Among 10 crystals of space group P3m1, I look for one with a minimum optical phonon frequency of 171 cm⁻¹, allowing 6 cm⁻¹ either way. Each candidate is calculated separately with r2SCAN in the unnamed plane-wave code. From earlier calculations I already know the volume per atom of each candidate:

```
candidate   volume per atom (Å³)
Ga3P2N                     17.20
Al6Sb2AsP3                 23.70
Zn4Te2SeS                  24.79
In6Sb3As2P                 31.31
Pb6TeSe5                   37.15
Al2In4As5P                 26.08
WMoSiC                     12.52
TiNbC                      13.54
Ga4AsP3                    20.85
Ga3AlAs4                   22.79
```

For crystals of space group P3m1, earlier results suggest that the minimum optical phonon frequency is mostly lower where the volume per atom is larger. I let this guide the search.

The first candidate is Pb6TeSe5. Its minimum optical phonon frequency comes out as 19 cm⁻¹. That is too low, so I turn to a crystal with a smaller volume per atom: Ga3P2N, whose volume per atom is 17.20 Å³. It gives 76 cm⁻¹. The value falls short of the target, so I move to WMoSiC, whose volume per atom of 12.52 Å³ is smaller. The calculation gives 168 cm⁻¹. This candidate is the one I wanted, found after three runs.